Using PBEsol in the unnamed plane-wave code, I searched for the share of Bi replaced by Sb at which CuBiS2 (Pnma) has a formation energy of -0.3011 eV/atom, within 0.0010 eV/atom. My runs can be set up at 0, 25, 50, 75 and 100 % and nowhere else.

The first run, at 25 %, gives -0.3191 eV/atom. That is too low, and one run does not show which way to go, so I made a second run at 75 %. It gives -0.3061 eV/atom. Drawing a straight line through the last two points puts the target at about 94 %. At 100 %, the closest available setting, the result is -0.3004 eV/atom. That result lies close enough to the target of -0.3011 eV/atom, and the search stops after three runs.